The density of YNbCS (R3m) should come to 6.120 g/cm³, within 0.010 g/cm³. Runs with r2SCAN in VASP search for the pressure that gives it. Calculations can be done at 0, 1.5, 3 and 6 GPa and at no other settings.

Starting at 3 GPa gives 6.007 g/cm³. Pressure raises the density. With the current value too low, the next setting is 6 GPa, which yields 6.113 g/cm³. That is close enough to the target of 6.120 g/cm³, and the search stops after two runs.